At which strain along [100] under uniaxial stress does the uniaxial stress of Al5CoNi4 (P4/mmm) reach 0.5 GPa, within 0.1 GPa? Calculations with EAM in LAMMPS answer this. Values are available at -1, -0.5, +0.5 and +1 %. Other settings have no entries.

At -1 %, the first run gives -1.1 GPa. The value so far is too low. Since more stretching needs more tensile stress, the next run uses -0.5 %. It gives -0.5 GPa. The last two runs give a linear estimate of about +0.33 %. The next run is at +0.5 %, the nearest available setting. It gives 0.5 GPa. This matches the target of 0.5 GPa within the tolerance. The search stops after three runs.

Below is the full list of runs, in the order they were made.

| strain (%) | uniaxial stress (GPa) |
|---|---|
| -1 | -1.1 |
| -0.5 | -0.5 |
| 0.5 | 0.5 |